Tuning the volume per atom of Ca2TiSiO6 (Fm-3m) by biaxial strain in the (001) plane

Search over biaxial strain in the (001) plane for Ca2TiSiO6 (Fm-3m). Goal: volume per atom = 10.700 Å³ within 0.030 Å³. Runs: PET-OMat-S, UPET. Runs are available only at 0, +1.5, +3 and +4.5 %.

First run at 0 % gives 10.490 Å³.

Value so far is too low. Since stretching a crystal usually gives it more volume, the next setting is +1.5 %, which gives 10.692 Å³. That meets the tolerance. No further runs needed.